Screening crystals that contain sulfur for a target Debye temperature

I was looking for one among 10 crystals that contain sulfur with a Debye temperature of 153.76 K, to within 8.00 K. Each candidate was calculated in turn in the unnamed code using r2SCAN+D4. The volume per atom of each candidate was already known from earlier calculations:

```
candidate          volume per atom (Å³)
MgHg3S4 (P3m1)                     24.9
Na3SI (Pm-3m)                      29.2
Na2In3AgS6 (C2/m)                  20.3
InAgS2 (R-3m)                      19.7
NaInS2 (R-3m)                      20.7
MgZnCd2S4 (Pm)                     22.9
Li3SI (R3)                         21.0
Ag3SI (R3)                         23.1
CsS2O6 (R-3m)                      11.0
K3SI (R3)                          42.6
```

Among crystals that contain sulfur, earlier results showed volume per atom and Debye temperature mostly moving in opposite directions: a larger volume per atom usually meant a lower Debye temperature. This guided the choice.

First I calculated Na2In3AgS6. Its Debye temperature was 321.44 K. The result was above the target, so the next candidate needed a larger volume per atom. I chose MgHg3S4 (24.9 Å³), which gave 179.70 K. That was too high, so I took a crystal with a larger volume per atom next: Na3SI, with a volume per atom of 29.2 Å³. It gave 240.98 K. The step to Na3SI led away from the target, against expectation, so the volume per atom did not tell the whole story. The search continued. Since the value was too high, I went for K3SI, with a larger volume per atom of 42.6 Å³. It came out at 151.68 K. With this crystal inside the tolerance, the search was complete after four runs.